For Sr3Ru2O7 (I4/mmm), I want the biaxial strain in the (001) plane that puts the strain normal to the plane at 2.479 %, within 0.200 %. The runs use SevenNet-l3i5 in SevenNet. The available settings are -2.4, -1.2, +1.2 and +2.4 %, and I have no runs between them.

The first run, at +1.2 %, gives -1.041 %. The last result was too low. Since a crystal that is stretched in a plane usually gets thinner across it, the target lies toward -1.2 %, and that run gave 1.155 %.

From a straight line through the last two points, the target should lie at about -2.6 %. The closest setting I can use is -2.4 %, and it gives 2.500 %. With this, the search is done. The result is within the tolerance, and it took three runs.